The volume per atom of Co3Ni4Cu3 (P3m1) depends on the biaxial strain in the (0001) plane. Target: 11.064 Å³, tolerance 0.020 Å³. Each run is a PET-OMat-S calculation in UPET. The calculations cover -3, -2, -1 and 0 %. No other settings are available.

Run 1 at −2 % gives 10.757 Å³. The last result was too low. The next step follows because stretching a crystal usually gives it more volume. It is −1 %, which gives 10.915 Å³. The last two points, joined by a straight line, hit the target near −0.1 %. Next run: 0 %. Result: 11.071 Å³. This is within the tolerance. The search ends after three runs.